## Selection among crystals that contain tantalum by maximum zone-centre phonon frequency without LO shift

We sought, among 12 crystals that contain tantalum, one with a maximum zone-centre phonon frequency without LO shift of 838.5 cm⁻¹, within 30.0 cm⁻¹. The maximum zone-centre phonon frequency without LO shift was calculated for one candidate at a time, using HISS in the unnamed plane-wave code.

The volume per atom of each candidate, known from earlier calculations, is listed in the following table.

```
candidate  structure  volume per atom (Å³)
Lu2TaN3O        Immm                  13.0
TaAl2N3O        Immm                  11.8
Ta2S5           Cmmm                  24.7
TaW2Mo       Heusler                  16.1
TaSi2           Fddd                  14.4
ZrTa2SiC4       P3m1                  13.5
TaNbW2       Heusler                  16.6
Ba2TaFeO6      Fm-3m                  13.1
HfTa2SiC4       P3m1                  13.4
Sc2TaN3O        Immm                  12.4
La2TaN3O        Immm                  14.6
TaPd       CsCl type                  16.5
```

The choice of the next candidate was based on earlier results for crystals that contain tantalum, in which a larger volume per atom mostly accompanies a lower maximum zone-centre phonon frequency without LO shift. The first candidate, Sc2TaN3O, gives a maximum zone-centre phonon frequency without LO shift of 869.4 cm⁻¹. With the value above the target, we turned to Lu2TaN3O, whose volume per atom is larger at 13.0 Å³, giving 828.5 cm⁻¹. With this result within the tolerance, the crystal meets the target of 838.5 cm⁻¹, and no further candidates were examined.